### Shear strain between [110] and [001] required for a given mean nearest-neighbour distance of Sc3PbB (Pm-3m)

The aim is to find the shear strain between [110] and [001] at which the mean nearest-neighbour distance of Sc3PbB (Pm-3m) reaches 2.534 Å, within 0.001 Å. This is determined with SevenNet-0 calculations in SevenNet. Runs are available at 0, +1.5, +3 and +4.5 % and at no intermediate or further settings.

At 0 %, the first calculation gives 2.537 Å.

With the first run at the edge of the range giving too high a value, the search could only move in one direction. +3 % was therefore used next and gave 2.530 Å.

The straight line through the two most recent results crosses the target at about +1.3 %. At +1.5 %, the nearest setting available, the result is 2.534 Å.

Since this is close enough to 2.534 Å, the search is complete.